Search over biaxial strain in the (0001) plane for a target mean nearest-neighbour distance of NbMo2 (CdI2 type)

For NbMo2 (CdI2 type), the question is which biaxial strain in the (0001) plane gives a mean nearest-neighbour distance of 2.6917 Å within 0.0030 Å. Each run is an r2SCAN calculation in VASP 6.6.1. Calculations are available only at 0, +1.2, +2.4 and +3.6 %.

The first run, at 0 %, gives 2.7558 Å. Because the first run, at the end of the range, gave too high a value, all remaining candidates lie on one side. The next is +1.2 %, with a result of 2.7544 Å.

Since the last step fell short in the right direction, the search moves on to +2.4 %. The result is 2.7197 Å. Drawing a straight line through the last two runs puts the target near +3.4 %. The closest available setting is +3.6 %, which gives 2.6896 Å. The result lies within the tolerance, and the search stops here.